Question: which of 12 crystals that contain phosphorus has a longitudinal speed of sound of 4.29 km/s, within 0.10 km/s? We calculate the longitudinal speed of sound one candidate at a time, using PET-OMat-S in UPET 0.3.1. Each candidate comes with a known mean atomic mass, shown here.

\begin{tabular}{lrr}
\hline
candidate & structure & mean atomic mass (u) \\
\hline
Al3InSbAs2P & Amm2 & 62.3 \\
AlGaIn3As4P & Cm & 77.2 \\
In2SbP & P-4m2 & 95.6 \\
CdPbAsP & Cc & 106.4 \\
Pt2BiP3 & P2\_1 & 115.3 \\
Al5As3P2 & I-4m2 & 42.2 \\
Al2Ga2Sb2AsP & Pm & 67.9 \\
In4As2PN & Cm & 81.8 \\
Al2Ga4As3P3 & Cm & 54.2 \\
Co2Ni4P3 & Amm2 & 49.5 \\
Mg3PCl3 & Pm-3m & 30.0 \\
Ga3P2N & P3m1 & 47.5 \\
\hline
\end{tabular}

The choice is guided by earlier results for crystals that contain phosphorus. They show that a higher mean atomic mass mostly comes with a lower longitudinal speed of sound. For Al5As3P2, the first candidate, we get 6.42 km/s. Above target. The next choice is CdPbAsP, with a higher mean atomic mass of 106.4 u. Its result is 3.44 km/s. A linear estimate from the last two points suggests a mean atomic mass near 88.1 u. The closest remaining crystal is In4As2PN, at 81.8 u. The result is 4.25 km/s. The result is close enough to the target. So this crystal is the one we wanted.